A crystal with the target surface energy among films that contain tin

This entry records a search among 8 films that contain tin for a surface energy of 0.69 J/m², within 0.03 J/m². I run PBEsol in VASP for one candidate at a time. The mean nearest-neighbour distance of each candidate is known from earlier calculations:

| candidate | crystal structure | film | mean nearest-neighbour distance (Å) |
|---|---|---|---|
| NaSnS2(11-20) | R-3m | 5.8 Å | 2.6363 |
| CuAuSn2(010) | Imm2 | 15.8 Å | 2.6309 |
| MgSnO3(0001) | R-3 | 14.1 Å | 2.0111 |
| CdSnP2(110) | I-42d | 8.3 Å | 2.4944 |
| HgPtSn(110) | half-Heusler | 4.5 Å | 2.7250 |
| SnPbTe2(11-20) | R-3m | 6.8 Å | 3.0764 |
| Mg2Sn(110) | antifluorite | 7.1 Å | 2.8912 |
| Fe3Sn(110) | Fm-3m | 8.4 Å | 2.4786 |

I rely on a trend seen in earlier results for films that contain tin: those with a larger mean nearest-neighbour distance mostly have a lower surface energy.

Starting with Fe3Sn(110), I obtain a surface energy of 1.72 J/m². The result is too high. Next is SnPbTe2(11-20), whose mean nearest-neighbour distance is larger at 3.0764 Å, and it gives 0.49 J/m². Going by a straight line through the last two results, the target lies near a mean nearest-neighbour distance of 2.9792 Å. The closest remaining candidate is Mg2Sn(110), at 2.8912 Å, which gives 0.72 J/m². So this is the one, found after three runs.